Which of 13 crystals that contain calcium has a band gap of 2.54 eV, within 0.05 eV? Candidates are calculated one at a time with PBE+D3(BJ) in Quantum ESPRESSO. All structures used here had previously been relaxed with PBEsol. The following table gives the known mean atomic mass of every candidate.

```
candidate,mean atomic mass (u)
SrCaSbI (P4/mmm),94
CaAgP (P-62m),60
CaZn5O6 (R3),39
Ca6AsPN2 (P4/mmm),37
Ca8Bi4SO (Cmmm),86
CaAgAs (P-62m),74
SrCaPI (Pmm2),71
CaZnO2 (C2/m),34
Ca3AsP (Pmm2),45
CaMg2Sb2 (P-3m1),66
Ca3BiP (Pmm2),72
Ca3Ag3AsP2 (P-6),65
SrCaSbI (Pmmm),94
```

For crystals that contain calcium, earlier results indicate that the band gap is mostly smaller when the mean atomic mass is higher. This rule guided the next choice. The first calculation is for Ca6AsPN2 and gives 0.70 eV. Too low a value calls for a lower mean atomic mass. The next candidate, CaZnO2 with 34 u, gives 2.53 eV. This crystal is therefore the one that was looked for.